**Tuning the volume per atom of MgHgPb3Te5 (R3m) by pressure**

At which pressure does the volume per atom of MgHgPb3Te5 (R3m) reach 30.346 Å³, within 0.200 Å³? Calculations with PBE in VASP answer this. The data set covers 0, 2, 4 and 6 GPa and no other settings.

At 0 GPa, the first run gives 32.395 Å³. The last value was too high. It is known that pressure lowers the volume per atom. The next run therefore uses 2 GPa, and the result is 30.989 Å³. The last step helped, but not enough. Next is 4 GPa. It gives 29.867 Å³. There is no setting within the tolerance. The target, 30.346 Å³, lies between the results for 2 GPa and 4 GPa. No other setting falls between these two. Of the two, 4 GPa is closer, with 29.867 Å³. A linear estimate for the target is about 3.1 GPa.